Here we search for the biaxial strain in the (001) plane that gives Cs2MnFeS4 (Imm2) a volume per atom of 29.29 Å³, with a tolerance of 0.10 Å³, by running PET-OMat-S calculations in UPET 0.3.1. Runs are available at -3, -2, -1 and 0 % and at no other settings.

To begin, we try 0 %. The result is 29.58 Å³.

A value that is too high can be corrected with some basic physics: stretching a crystal usually gives it more volume. So we move to -2 %. This gives 28.54 Å³.

A straight line through the last two runs reaches the target at about -0.6 %. The nearest available setting is -1 %, which gives 29.06 Å³.

No setting reaches the target within the tolerance. The target of 29.29 Å³ lies between the results for the neighbouring settings -1 % and 0 %, but neither result is close enough. The closest is -1 %, with 29.06 Å³. A straight line between the two results reaches the target at about -0.6 %.